Screening crystals of four elements for a target effective electron mass

Target: an effective electron mass of 1.2 mₑ, within 0.1 mₑ. Candidates: 12 crystals of four elements. Method: WC in SIESTA, one candidate at a time. The structures used here come from an earlier relaxation with PBE. Earlier calculations give the minimum direct gap of every candidate. The values are listed below.

```
candidate	structure	minimum direct gap (eV)
Ba2ZrPbO6	P4/mmm	1.284
LaYAl2O6	I-42m	3.600
ZrHfSn2O8	C2/m	1.804
Mg2HfTiO6	Fm-3m	1.194
Ba3ZrTi2O9	Amm2	3.035
Cd2SiSnN4	Pc	0.611
LaLuAl2O6	R32	4.815
Ba2SrTi3O9	P3m1	2.583
La2LuYO6	P3m1	3.458
Si2GeSn3N8	C2	0.951
Sc2AlInN4	P2/m	1.433
Al2BAsN4	Pm	2.376
```

For crystals of four elements, earlier results link the two properties. Those with a larger minimum direct gap mostly have a larger effective electron mass. The next candidate is chosen on this basis.

Candidate 1 is Cd2SiSnN4, with a result of 0.1 mₑ. This falls short. The next candidate, La2LuYO6, has a larger minimum direct gap of 3.458 eV. Its result is 1.7 mₑ. Linear estimate: a minimum direct gap of about 2.568 eV. Nearest remaining candidate: Ba2SrTi3O9 (2.583 eV). Result: 1.2 mₑ. The search is complete. This is the crystal it was looking for.